For BaO2 (I4/mmm), the share of Ba replaced by Sr giving a volume per atom of 15.948 Å³ within 0.100 Å³ is located with MACE-MPA-0+D3(BJ) calculations in MACE. Runs exist for 0, 25, 50, 75 and 100 % and for no other setting.

The first run, at 100 %, gives 14.404 Å³.

The first run used an extreme setting and gave a value below the target, so only settings on one side remain. The next is 50 %, which gives 15.893 Å³.

This is within tolerance of the target, and the search ends.